# Screening of crystals that contain cadmium for volume per atom

Among 10 crystals that contain cadmium, a crystal with a volume per atom of 13.49 Å³ within 0.80 Å³ is sought. The volume per atom is obtained for one candidate after another from r2SCAN+D3(BJ)-ATM calculations in the unnamed plane-wave code. Known values of the mean atomic mass for the candidates are as follows.

| candidate | mean atomic mass (u) |
|---|---|
| ZnCdTe2 (P-4m2) | 108 |
| CdH2 (fluorite) | 38 |
| Cd5Te4Se (R3m) | 115 |
| CsCd4P3 (R-3m) | 84 |
| Cd4TeSe3 (P3m1) | 102 |
| Mg3ZnCd2Se3S3 (P31m) | 58 |
| K4CdAsP (R3m) | 54 |
| MgZn3Cd2O6 (P31m) | 45 |
| MgCd2SeS2 (P3m1) | 65 |
| MgCdSe2 (P-4m2) | 74 |

Among crystals that contain cadmium, a higher mean atomic mass has in earlier results mostly gone with a larger volume per atom. The choice of candidates is guided accordingly.

1. For K4CdAsP, the first candidate, the calculated volume per atom is 36.41 Å³.
2. With the result too high, a candidate with a lower mean atomic mass is selected, namely CdH2 at 38 u. It yields 10.64 Å³.
3. Using a linear estimate from the last two results, the target corresponds to a mean atomic mass of about 40 u. MgZn3Cd2O6 is closest with 45 u, and its calculation yields 13.07 Å³.

This is the crystal in question, and no further candidates are examined.